### Matching a wanted mean nearest-neighbour distance within crystals of space group Amm2

To find which of 12 crystals of space group Amm2 reaches a mean nearest-neighbour distance of 2.6682 Å within 0.0300 Å, the candidates are calculated in turn with PET-MAD-S 1.6 in UPET.

Each candidate's mean atomic mass is already known. The table below lists these values.

```
candidate	mean atomic mass (u)
PdPtGe	124.7
Zn3CdTe4	102.4
Al4As3N	43.3
Ta3VS10	65.3
Ga4In4TeSe6S	85.7
CoNiB2	34.8
Ta3NbO10	56.8
WMoSO3	60.0
Y2Mg3Zn5	57.8
Hf2TiTaN2	102.3
SrCa3Zn2P4	46.3
Cs2Sn2Br3Cl3	84.9
```

Previous results for crystals of space group Amm2 point to a common trend, in which candidates with a higher mean atomic mass mostly have a larger mean nearest-neighbour distance. This trend is used to pick the next candidate. The first calculation is for SrCa3Zn2P4. Its mean nearest-neighbour distance comes out as 2.4714 Å. The result is below the target. The search therefore moves to a crystal with a higher mean atomic mass, WMoSO3 (60.0 u), which gives 2.0374 Å. The value for WMoSO3 went in the wrong direction, despite what the mean atomic mass suggested. The mean atomic mass alone does not fix the result, so the search carries on. Since the value is too low, a candidate with a higher mean atomic mass is chosen next. This is Zn3CdTe4, whose mean atomic mass is 102.4 u, and its result is 2.6694 Å. This value matches 2.6682 Å within the tolerance, so this crystal is the one that was looked for.